Using PBE+D3(BJ) in Quantum ESPRESSO 7.5, we calculate the band gap of 12 crystals that contain oxygen one at a time until one reaches 5.45 eV, within 0.20 eV. As a starting point, the following table gives the mean nearest-neighbour distance of each candidate, taken from earlier calculations.

```json
[
  {"candidate": "Al2O3", "structure": "R3m", "mean nearest-neighbour distance (Å)": 1.87},
  {"candidate": "GaAuO2", "structure": "P4mm", "mean nearest-neighbour distance (Å)": 2.07},
  {"candidate": "MgIn2SiO6", "structure": "P-6m2", "mean nearest-neighbour distance (Å)": 1.91},
  {"candidate": "AuBiO2", "structure": "P4mm", "mean nearest-neighbour distance (Å)": 2.31},
  {"candidate": "AgPO2", "structure": "P4mm", "mean nearest-neighbour distance (Å)": 1.95},
  {"candidate": "RbNaCl2O8", "structure": "R3m", "mean nearest-neighbour distance (Å)": 1.70},
  {"candidate": "H2O", "structure": "Cmc2_1", "mean nearest-neighbour distance (Å)": 1.02},
  {"candidate": "H2O", "structure": "P4_2nm", "mean nearest-neighbour distance (Å)": 1.00},
  {"candidate": "Cd2Au2O5", "structure": "P-3m1", "mean nearest-neighbour distance (Å)": 2.26},
  {"candidate": "AgSO3", "structure": "P2_1/m", "mean nearest-neighbour distance (Å)": 1.69},
  {"candidate": "BaO", "structure": "NiAs type", "mean nearest-neighbour distance (Å)": 2.74},
  {"candidate": "Hg2IO", "structure": "C2/c", "mean nearest-neighbour distance (Å)": 2.38}
]
```

For crystals that contain oxygen, earlier results indicate that the band gap is mostly smaller where the mean nearest-neighbour distance is larger. This relation helps in choosing which candidate to try.

1. We begin with Hg2IO, for which the calculation gives 0.84 eV.
2. That falls short of the target, which points to a smaller mean nearest-neighbour distance. The next candidate is H2O (Cmc2_1) (1.02 Å), and it yields 5.56 eV.

Since this result falls within the tolerance, this is the crystal that was sought, found after two runs.